Finding the right biaxial strain in the (0001) plane for a chosen minimum direct gap in W4Se7S (P3m1)

At which biaxial strain in the (0001) plane does the minimum direct gap of W4Se7S (P3m1) reach 0.888 eV, within 0.030 eV? Calculations with PBE+D3(BJ) in GPAW can answer this. Runs were possible at a fixed set of settings only. These were -2.4, -1.2, 0, +1.2 and +2.4 %.

At 0 %, the calculation gives 1.092 eV. That is too high. One run does not show which way to go, so we try -1.2 %. It gives 1.259 eV. A linear estimate puts the target at roughly +1.5 %. We try +1.2 %, the nearest setting, and get 0.943 eV. We keep going the same way, to +2.4 %. That gives 0.812 eV. The best the search can offer is +1.2 %, with 0.943 eV. It is not within the tolerance. The target of 0.888 eV lies between the results for the neighbouring settings +1.2 % and +2.4 %. On a straight line between those results, it would be reached at about +1.7 %.